Goal: a density of 3.566 g/cm³ for CoSO4 (Cmcm), within 0.010 g/cm³, by choice of biaxial strain in the (100) plane. The runs are done with PBE in Quantum ESPRESSO. Only the settings -2.4, -1.2, 0, +1.2 and +2.4 % are available for runs.

At 0 %, the first calculation yields 3.695 g/cm³. It is known that stretching a crystal usually lowers its density. The value so far is too high, so the next run uses +1.2 %, with a result of 3.634 g/cm³. A straight line through the last two runs reaches the target at about +2.5 %. The nearest available setting is +2.4 %, which gives 3.571 g/cm³. This meets the target of 3.566 g/cm³ within the tolerance, and the search stops.